### PtS (P4_2/mmc): adjusting biaxial strain in the (001) plane to reach a wanted band gap

To see at which biaxial strain in the (001) plane PtS (P4_2/mmc) attains a band gap of 1.203 eV, within 0.020 eV, we run a sequence of calculations with HSE06@PBE in GPAW 26.7.0. The geometry of each crystal comes from an earlier relaxation with r2SCAN. It is worth stating the constraint explicitly: the only settings available for runs are -4.5, -3, -1.5 and 0 %.

The first calculation is done at -1.5 %. It gives 1.452 eV. The value is above the target. With a single point the direction is not yet known, so a second run follows at 0 %. It gives 1.544 eV. From a linear estimate based on the last two runs, the target should lie near -5.6 %. The run at -4.5 %, as close as the settings allow, gives 1.202 eV. The result is close enough to the target of 1.203 eV, and no further runs are needed.